### The maximum zone-centre phonon frequency without LO shift of crystals of space group P4/mmm that contain oxygen and the search for a prescribed value

The aim is to identify, among 10 crystals of space group P4/mmm that contain oxygen, one with a maximum zone-centre phonon frequency without LO shift of 777.7 cm⁻¹ within 20.0 cm⁻¹. The candidates are calculated one after the other with PBE in VASP 6.6.1. From earlier calculations, the bulk modulus is known for each of the candidates. The table below gives these values.

```
candidate  bulk modulus (GPa)
NbAlPb2O6                 170
HfAl2PbO6                 193
Yb2SO                      79
Ba2ScBiO6                 114
LiHgO                      63
Na6IBrO2                   30
CaTi2SnO6                 174
Ca2ZrTiO6                 164
Mg2ZrTiO6                 167
Sr2ZrTiO6                 158
```

The choice is guided by a trend seen in earlier results for crystals of space group P4/mmm that contain oxygen: among them, a higher bulk modulus mostly goes with a higher maximum zone-centre phonon frequency without LO shift.

The search begins with Mg2ZrTiO6, and its maximum zone-centre phonon frequency without LO shift is found to be 871.7 cm⁻¹. To lower the result, a crystal with a lower bulk modulus is required, and Sr2ZrTiO6, with 158 GPa, is selected. It gives 786.7 cm⁻¹. The search is concluded with Sr2ZrTiO6, whose value of 786.7 cm⁻¹ satisfies the target of 777.7 cm⁻¹.